Among 12 crystals that contain indium, we look for a band gap of 1.79 eV, allowing a tolerance of 0.09 eV. The band gap is computed with rSCAN in GPAW, one candidate at a time. All structures used here were relaxed beforehand with PBE. The following table gives the mean atomic mass, which is known for all candidates.

| candidate | structure | mean atomic mass (u) |
|---|---|---|
| Hf4InAg | C2/m | 156.1 |
| Al3InN4 | Pm | 31.5 |
| YSc2InN4 | I-4m2 | 43.7 |
| In2PN | P3m1 | 68.7 |
| InAlSb2 | P-4m2 | 96.3 |
| InBAs2 | P-4m2 | 68.9 |
| GaInTe2 | I222 | 109.9 |
| Al5InP6 | Cm | 36.3 |
| Ga3In2As2P3 | Cm | 68.2 |
| InSb | WC type | 118.3 |
| ScInCu2O4 | P-3m1 | 43.9 |
| YGa6InN8 | P-42m | 45.9 |

The choice of the next candidate follows a tendency seen in earlier results for crystals that contain indium, where a higher mean atomic mass mostly goes with a smaller band gap.

We start with ScInCu2O4, which gives 0.88 eV. Because this is too low, the search moves to Al3InN4, a crystal with a lower mean atomic mass of 31.5 u. Its result is 2.48 eV. A linear estimate from the last two results places the target near a mean atomic mass of 36.8 u. The closest remaining candidate is Al5InP6 (36.3 u), which yields 2.13 eV. This is too high, so a crystal with a higher mean atomic mass comes next: YSc2InN4, whose mean atomic mass is 43.7 u. It gives 1.19 eV. For the wanted crystal, the guiding rule and the computed results point to a mean atomic mass in the range from 36.3 u to 43.7 u. None of the candidates not yet tried lies within that range, and so the search stops after the four runs. The nearest value we obtained was 2.13 eV, for Al5InP6.